### Screening crystals of four elements by mean nearest-neighbour distance

The task: among 13 crystals of four elements, find one with a mean nearest-neighbour distance of 3.07 Å, within 0.04 Å. Each candidate is calculated in turn with SevenNet-0 in SevenNet. The mean atomic mass of each candidate is already known:

```
candidate            mean atomic mass (u)
Y2CuPSe2 (I-4m2)                    71.71
SrHfAl2O6 (R32)                     41.61
Rb2SrCaBr6 (P2_1/c)                 77.81
TiNi8Si6Ge (R3)                     47.41
Cs2HgPbBr6 (P4/mmm)                115.30
ZnCd2HgS4 (P3m1)                    77.38
In5Sb2As2P (R3m)                    99.84
LaScCo2Te2 (P-4m2)                  92.82
In2SiGeO7 (Pm)                      40.21
NaTiAgO3 (C2/c)                     37.79
MgZn3Cd2O6 (C2)                     45.10
Na2CuW2O8 (P-1)                     46.55
Hf2TiNbO8 (P-42m)                   52.15
```

Earlier results for crystals of four elements show a trend. Those with a higher mean atomic mass mostly have a larger mean nearest-neighbour distance. This guides the choice. We start with In5Sb2As2P. The result is 2.70 Å. Too low. We move to a higher mean atomic mass and pick Cs2HgPbBr6 (115.30 u). The result is 3.09 Å. This is within the tolerance. It is the crystal we were looking for.